The search varies the biaxial strain in the (001) plane until the mean nearest-neighbour distance of MgC2 (rutile) matches 1.5429 Å within 0.0008 Å, using LDA in Quantum ESPRESSO. Only the settings -0.5, 0, +0.5 and +1 % are available for this search.

The search begins at 0 %, which yields 1.5381 Å. The current value is too low. It is known that stretching a crystal usually moves its atoms apart. This points the search to +1 %, and the run there gives 1.5484 Å. A straight line through the two latest results meets the target near +0.47 %. The closest available setting is +0.5 %, which gives 1.5433 Å. This lies within the tolerance, so the search stops here.